This section looks for a crystal among 14 crystals that contain gallium whose band gap is 3.3 eV, within 0.1 eV. Candidates are calculated one after another with PBEsol+SOC in GPAW 26.7.0. These calculations start from structures that had already been relaxed with PBEsol. The following table lists the known mean atomic mass of each candidate.

```
candidate                  mean atomic mass (u)
Al3GaAs2P2 (Pm)                              45
VGaC2 (P6_3mc)                               36
GaP (wurtzite)                               50
GaBN2 (P3m1)                                 27
AlGa2P3 (Imm2)                               43
GaAlP2 (R3m)                                 40
Al2GaP3 (Imm2)                               36
GaAlP2 (P3m1)                                40
GaSb (zinc blende)                           96
GaAlP2 (P-4m2)                               40
Ga2SbN (P-4m2)                               69
Al2GaAs2P (Imm2)                             51
LaGaO3 (cubic perovskite)                    51
GaAlN2 (R3m)                                 31
```

Guided by earlier results for crystals that contain gallium, the search assumes that a higher mean atomic mass mostly means a smaller band gap.

A first calculation for Ga2SbN yields a band gap of 0.0 eV.

Too low. The search turns to GaBN2, whose mean atomic mass of 27 u is lower, and finds 3.4 eV.

That makes it the crystal sought, and the search stops after two runs.